**Share of Zn replaced by Mg and the lattice parameter c of Zn3Cd3Se2S4 (P3m1)**

Calculations with PBE in the unnamed code were used to find at which share of Zn replaced by Mg the lattice parameter c of Zn3Cd3Se2S4 (P3m1) came to 20.143 Å, within 0.010 Å. Only 0, 33.3, 66.7 and 100 % were available as settings for the runs.

A first run was made at 66.7 %, giving 20.293 Å. Since the result was too high and a single run did not show the direction, 100 % was tried next. The value there was 20.359 Å. The step had been in the wrong direction. A run at 33.3 %, on the opposite side, gave 20.261 Å. This moved toward the target without reaching it, so the search continued in the same direction to 0 %, which gave 20.140 Å. The result matched the target of 20.143 Å within the tolerance, and no further runs were made.